Our question concerns NiSi2 (fluorite): which share of Ni replaced by Co yields a lattice parameter a of 5.4291 Å within 0.0020 Å? We proceed by running PET-OMat-S calculations in UPET 0.3.1. Calculations are available only at 0, 6.25, 12.5 and 25 %, so the answer has to be one of these settings.

At 6.25 %, the starting point, the result is 5.4201 Å.

The result lies below the target, and the direction is not yet known, so we add a run at 12.5 %. It gives 5.4115 Å.

This went the wrong way, and the next run is therefore at 0 %, on the opposite side, giving 5.4294 Å.

The result is therefore acceptable and no further runs are needed.

For the record, interpolating between the runs gives about 0.20 % as the setting for exactly 5.4291 Å.